### Determination of the uniaxial strain along z at which AlN (wurtzite) attains a target band gap

Calculations with r2SCAN in the unnamed code were used to find the uniaxial strain along z that brings the band gap of AlN (wurtzite) to 4.98 eV within 0.01 eV. The computed settings are restricted to -4.66, -3.17, -1.63, 0 and +1.81 %.

The initial calculation at 0 % yields 4.88 eV. Since the result falls short of the target and one run does not indicate the direction, a second calculation was made at +1.81 %. It yields 4.80 eV.

A linear estimate based on the last two runs gives about -2.3 %. Of the available settings, -1.63 % is closest. It yields 4.93 eV. Drawing a straight line through the last two points places the target at about -3.0 %. The run at -3.17 %, the nearest available setting, gives 4.97 eV. The deviation from the target of 4.98 eV is within the tolerance, and the search ends after four runs.